Finding the biaxial strain in the (001) plane that gives Zr2Si (I4/mcm) a target density

We want the density of Zr2Si (I4/mcm) to come to 5.72 g/cm³, give or take 0.02 g/cm³, and we look for the biaxial strain in the (001) plane that does this. Each run is a PET-MAD-S 1.6 calculation in UPET 0.3.1. Keep in mind that runs are possible only at 0, +1.5, +3 and +4.5 %.

We begin with 0 %, which gives 5.95 g/cm³. The current value is too high, and since stretching a crystal usually lowers its density, we choose +1.5 % for the next run. It yields 5.83 g/cm³.

The linear estimate from the two latest results is about +2.9 %. The closest setting to that is +3 %, which gives 5.71 g/cm³. This matches the target of 5.72 g/cm³ within the tolerance, so the search stops after three runs.